The task is to find which of 12 crystals that contain zinc has a minimum direct gap of 1.4 eV, within 0.2 eV. The minimum direct gap is calculated for one candidate at a time, with HSE06 in the unnamed code. The geometries were taken from an earlier relaxation with PBEsol, a method different from the one used here.

What we know beforehand is the mean atomic mass of every candidate, listed here:

<table>
<tr><th>candidate</th><th>structure</th><th>mean atomic mass (u)</th></tr>
<tr><td>ZnO</td><td>wurtzite</td><td>40.7</td></tr>
<tr><td>RbZnF3</td><td>cubic perovskite</td><td>41.6</td></tr>
<tr><td>ZnPb6Te7</td><td>R-3m</td><td>157.3</td></tr>
<tr><td>Zn6Te3SeS2</td><td>P31m</td><td>76.5</td></tr>
<tr><td>ZnSnO2</td><td>P3m1</td><td>54.0</td></tr>
<tr><td>MgZn4S5</td><td>R3m</td><td>44.6</td></tr>
<tr><td>Zn2SnO3</td><td>Imm2</td><td>49.6</td></tr>
<tr><td>ZnCd3HgS5</td><td>Cm</td><td>76.3</td></tr>
<tr><td>Mg2ZnO3</td><td>P-3m1</td><td>27.0</td></tr>
<tr><td>MgZnGe2O6</td><td>R3</td><td>33.1</td></tr>
<tr><td>ZnCd3HgTe5</td><td>Cm</td><td>124.1</td></tr>
<tr><td>MgZn2O3</td><td>Imm2</td><td>33.8</td></tr>
</table>

To decide which candidate to try, we rely on earlier results for crystals that contain zinc, in which those with a higher mean atomic mass mostly have a smaller minimum direct gap. The search starts with MgZn4S5, for which the result is 3.5 eV. That is too high, so the next candidate should have a higher mean atomic mass: Zn6Te3SeS2, with 76.5 u, which gives 1.4 eV. This is the crystal we were looking for, so the search ends here after two runs.